For Si7SnC8 (R3m), the strain along [0001] under uniaxial stress is sought at which a mean nearest-neighbour distance of 1.890 Å is obtained, with a tolerance of 0.001 Å. All runs were carried out with PBE in VASP. The set of settings for which runs are possible is limited to -1.5, -1, -0.5 and 0 %.

The first calculation, at 0 %, gives 1.901 Å. It is known that stretching a crystal usually moves its atoms apart. With the value so far too high, -0.5 % was therefore calculated next, giving 1.895 Å. A straight line through the last two results reaches the target at about -0.92 %. The nearest available setting, -1 %, gives 1.890 Å. The target value, 1.890 Å, is thus reached within the tolerance, and the search was stopped.

The runs are summarized below in chronological order.

| strain (%) | mean nearest-neighbour distance (Å) |
|---|---|
| 0 | 1.901 |
| -0.5 | 1.895 |
| -1 | 1.890 |